Calculations with PBEsol in GPAW were used to determine the biaxial strain in the (110) plane at which Ba2NbFeO6 (P4/mmm) attains an in-plane stress of 3.1 GPa, within 0.4 GPa. Within this study, runs can be made at -1.6, -0.8, +0.8 and +1.6 % and at no other setting.

Our initial setting of −0.8 % gives −2.1 GPa.

At this stage the result was too low. It is known that more stretching needs more tensile stress, so +0.8 % was chosen next, giving 2.0 GPa.

At +1.6 %, the setting closest to the linear estimate of +1.23 %, the result is 3.9 GPa.

Between the adjacent settings +0.8 % and +1.6 % the result passes through the target of 3.1 GPa, yet neither falls within the tolerance. +1.6 % gives the nearest value, 3.9 GPa. Interpolating linearly, the target would be met at about +1.26 %.

For completeness, the table below gives every run described above in chronological order.

```json
[
  {"strain (%)": -0.8, "in-plane stress (GPa)": -2.1},
  {"strain (%)": 0.8, "in-plane stress (GPa)": 2.0},
  {"strain (%)": 1.6, "in-plane stress (GPa)": 3.9}
]
```